At which biaxial strain in the (10-10) plane does the minimum optical phonon frequency of KLuS2 (R-3m) reach 89 cm⁻¹, within 1 cm⁻¹? Calculations with PBEsol in the unnamed code answer this. Runs can only be done at -3, -1.5, 0, +1.5 and +3 %. Nothing in between is available.

We start at 0 % and obtain 100 cm⁻¹.

The value is above the target. To find the direction, a second run is made at -3 %, giving 111 cm⁻¹.

Joining the last two results by a straight line gives about +3.0 % for the target. At +3 %, the nearest setting, the result is 86 cm⁻¹.

With the target bracketed by 0 % and +3 %, the next setting is +1.5 %. The result is 93 cm⁻¹.

Between the neighbouring settings +1.5 % and +3 % the result passes 89 cm⁻¹, yet neither lands within the tolerance. +3 % is nearer, at 86 cm⁻¹. By straight-line interpolation, the target would be reached at about +2.4 %.